## Adjusting pressure to reach a target lattice parameter c in TaNb3C4 (C2/m)

This search looks for the pressure that brings the lattice parameter c of TaNb3C4 (C2/m) to 5.423 Å within 0.001 Å. All runs use PBEsol in VASP 6.6.1. At present, the calculations can be carried out at 0, 1.5, 3 and 4.5 GPa only.

The first run, at 0 GPa, gives 5.447 Å. At present the value is too high. Physics tells us that pressure usually shortens the lattice parameters, so 1.5 GPa comes next. Its result is 5.439 Å.

Following a linear estimate from the last two results, the target lies near 4.5 GPa, so the next run is at 4.5 GPa. It gives 5.423 Å. This lies within the tolerance, so the search ends here.